### Locating a specified bulk modulus among crystals that contain barium

The search covers 10 crystals that contain barium and stops at one whose bulk modulus is 40.8 GPa, within 5.0 GPa. Calculations use PET-MAD-S 1.6 in UPET 0.3.1, one candidate per run.

The following table lists the volume per atom for each candidate, taken from earlier calculations.

| candidate | structure | volume per atom (Å³) |
|---|---|---|
| BaLi4La | F-43m | 30.088 |
| BaSrGe6 | Fm-3m | 23.400 |
| Ba3SeS2 | P-3m1 | 34.180 |
| Ba2SnS4 | Ama2 | 30.778 |
| Ba3ZrSn2O9 | P-3m1 | 14.356 |
| Ba4ClF7 | Pm | 20.560 |
| BaCd2TeC | P3m1 | 25.963 |
| BaMgBr2F2 | Cm | 23.545 |
| BaSrMgWO6 | F-43m | 12.863 |
| BaSrVGaO6 | F-43m | 11.866 |

The choice of candidate follows a trend from earlier results for crystals that contain barium: where the volume per atom is larger, the bulk modulus is mostly lower. Calculation of BaSrGe6 comes first and gives 50.2 GPa. With the value too high, BaMgBr2F2 follows, with a larger volume per atom of 23.545 Å³. It yields 37.6 GPa. With this value inside the tolerance, the crystal is the one sought, and the workflow finishes after two runs.